Using LDA in the unnamed code, I looked for the share of W replaced by Hf that brings the lattice parameter b of W3MoN4 (Pmn2_1) to 5.65 Å, to within 0.02 Å. I should say that runs are possible at 0, 33.3, 50, 83.3 and 100 % and at nothing in between.

The first run was at 50 %, with a result of 5.80 Å. That is too high, and from one run alone it isn't clear which way to go, so the second run was at 100 %. It gave 5.97 Å. Drawing a straight line through the last two results puts the target at roughly 6 %. The closest setting I could use was 0 %, and it gave 5.66 Å. This result is close enough to 5.65 Å, so no further runs are needed. The search took three runs in total.